At which biaxial strain in the (0001) plane does the mean nearest-neighbour distance of Ni4Si3Ge (R3) come to 2.395 Å, within 0.003 Å? This is answered with calculations in MACE, using MACE-MPA-0. Runs can be carried out at -3, -1.5, 0, +1.5 and +3 % and at no other settings.

A first calculation at 0 % yields 2.373 Å. At this point the value is too low. The relevant fact is that stretching a crystal usually moves its atoms apart. This points to +3 % as the next setting. The run gives 2.394 Å. This value is close enough to 2.395 Å. The search ends after two runs.